We want the minimum direct gap of SiC (P3m1) to come to 2.74 eV, give or take 0.01 eV, by changing the biaxial strain in the (0001) plane. Each run is a calculation with PBEsol in GPAW 26.7.0. Only the following settings are available for runs: -3.6, -2.4, -1.2 and 0 %.

At −1.2 %, the starting point, the result is 2.78 eV. This is too high, and one run cannot tell us which way to go. A second run at −3.6 % gives 2.68 eV. A straight line through the last two runs reaches the target at about −2.2 %. The nearest available setting is −2.4 %, which gives 2.74 eV. The value falls within the tolerance, so no further runs are needed. In all, the search took three runs.

For reference, all runs are collected in the following table in the order they were made.

```json
[
  {"strain (%)": -1.2, "minimum direct gap (eV)": 2.78},
  {"strain (%)": -3.6, "minimum direct gap (eV)": 2.68},
  {"strain (%)": -2.4, "minimum direct gap (eV)": 2.74}
]
```